Finding the biaxial strain in the (001) plane at which AlGa3P4 (P-43m) reaches a set strain normal to the plane

Using PBEsol in VASP 6.6.1, runs at several settings of biaxial strain in the (001) plane are made until the strain normal to the plane of AlGa3P4 (P-43m) lies within 0.2 % of 1.0 %. Runs can be done only at -2.4, -1.2, +1.2 and +2.4 %.

The first run, at +1.2 %, gives -1.1 %. The value so far is too low. Since a crystal that is stretched in a plane usually gets thinner across it, the next setting is -2.4 %, which gives 2.2 %. Next comes -1.2 %, the available setting nearest to -1.1 %, where a straight line through the last two runs reaches the target. It gives 1.1 %. Here the result meets the target of 1.0 % within the tolerance, and the search is finished.